Which biaxial strain in the (001) plane gives Si3Sn (P-4m2) an in-plane stress of 0.930 GPa, within 0.200 GPa? Runs with PBE in the unnamed code settle it. The available settings are -1.6, -0.8, +0.8 and +1.6 %, and no others.

A first calculation at −0.8 % yields −1.046 GPa. The value so far is too low. Since more stretching needs more tensile stress, the next setting is +1.6 %, which gives 1.920 GPa. A linear estimate based on the last two runs gives about +0.80 %. The closest setting available is +0.8 %, with 0.988 GPa. The result is close enough to 0.930 GPa, and the search ends here.